### A search of crystals that contain zirconium for a specified volume per atom

We search among 8 crystals that contain zirconium for a crystal with a volume per atom of 17.3 Å³, within 0.1 Å³. We calculate the volume per atom for one candidate at a time with MACE-MPA-0 in MACE 0.3.16.

The candidates and their known mean atomic mass are as follows.

| candidate | structure | mean atomic mass (u) |
|---|---|---|
| ZrHf2TiO8 | P2/m | 52 |
| NaNdZr2O6 | Fm-3m | 45 |
| ZrHf3N2 | Amm2 | 109 |
| Mg2ZrSnO6 | P4/mmm | 35 |
| ZrSi2 | Cmcm | 49 |
| ZrHfSi2 | Pm | 81 |
| NaLaZr2O6 | Cm | 44 |
| ZrCdSb2 | P3m1 | 112 |

We select candidates using earlier results for crystals that contain zirconium, in which a higher mean atomic mass mostly accompanies a larger volume per atom.

For Mg2ZrSnO6, the first candidate, the calculation gives 13.6 Å³.

The value falls short of the target. We therefore choose ZrHf2TiO8, whose mean atomic mass is higher at 52 u, and obtain 12.3 Å³.

Contrary to the rule of thumb, ZrHf2TiO8 takes the value further from the target. The mean atomic mass evidently does not decide the outcome alone, and the search goes on. To bring the value up, we move to ZrHfSi2, which has a higher mean atomic mass (81 u). Its result is 17.3 Å³.

The value matches the target of 17.3 Å³ within the tolerance, so this crystal ends the search after three runs.